r2SCAN calculations in VASP 6.6.1 are used to identify, among 16 crystals that contain antimony, a crystal whose density equals 11.0 g/cm³ within 0.1 g/cm³. One candidate is calculated at a time.

The mean atomic mass of each candidate, known beforehand, is listed below.

| candidate | structure | mean atomic mass (u) |
|---|---|---|
| AlGa2InSbAs3 | Cm | 78.47 |
| Al2In3Sb2As3 | R3m | 86.67 |
| SiSb | P6/mmm | 74.92 |
| AgSbSe2 | P4/mmm | 96.89 |
| AgSbTe2 | R-3m | 121.21 |
| AlGaIn2BSb5 | C2 | 94.60 |
| Al2In3Sb3As2 | R3m | 91.35 |
| TaSbO5 | Cmcm | 54.67 |
| Zn2Sn2SbAsP2 | P1 | 78.35 |
| Al8Sb3As2P3 | Pm | 51.49 |
| AlIn5Sb4N2 | Pm | 93.01 |
| CdSnSb2 | Amm2 | 118.66 |
| Pt4BiSb7 | R3 | 153.47 |
| LiSbSe2 | I4_1/amd | 71.66 |
| BaZnGeSb2 | P-6m2 | 103.77 |
| PbSbAsO6 | P312 | 55.54 |

Among crystals that contain antimony, a higher density has mostly been found together with a higher mean atomic mass in earlier work. The selection is guided accordingly.

The search begins with AlIn5Sb4N2, for which a density of 5.9 g/cm³ is calculated. A higher mean atomic mass is sought next because the value is too low, and Pt4BiSb7, with a mean atomic mass of 153.47 u, gives 11.0 g/cm³. With this value, the target of 11.0 g/cm³ is reached, and this crystal was taken as the answer after two runs.